# Tuning the lattice parameter a of AlB3N4 (Pmm2) through the pressure

The question addressed by these PET-OMAD-S+D3(BJ) calculations in UPET is at which pressure the lattice parameter a of AlB3N4 (Pmm2) equals 2.615 Å, within a tolerance of 0.001 Å. Only the settings 0, 1, 2, 3 and 4 GPa were available for the runs.

The first run, at 0 GPa, gives 2.629 Å. At this point the result is too high. It is known that pressure usually shortens the lattice parameters. This points the search toward 1 GPa, where the value is 2.625 Å. The result moved toward the target without reaching it, and we continue to 3 GPa, which yields 2.618 Å. From the last two runs, a linear estimate puts the target at about 3.9 GPa. The closest setting available is 4 GPa, and there the result is 2.615 Å. This is within the tolerance of the target, so the search ends here.